Adjusting the electron affinity of LaAs2 (P2_1/c) by thickness of a film with (001) faces

Using HISS+SOC in the unnamed plane-wave code, we look for the thickness of a film with (001) faces at which LaAs2 (P2_1/c) reaches an electron affinity of 3.07 eV, allowing a deviation of 0.01 eV. These calculations start from structures relaxed with HSE06, not with the method used for the properties themselves. Runs exist for 5.1, 10.2, 15.2 and 20.3 Å and for no other settings, so the question has to be answered on this grid.

The search begins at 5.1 Å, where the value is 3.05 eV.

Since the first run, made at the end of the range, gave a value that was too low, every setting that could raise it lies on the same side. We take 15.2 Å next and find 3.18 eV.

The runs at 5.1 Å and 15.2 Å fall on either side of the target, so we try 10.2 Å between them. This yields 3.07 eV.

This result is close enough to the target of 3.07 eV, and the search stops after three runs.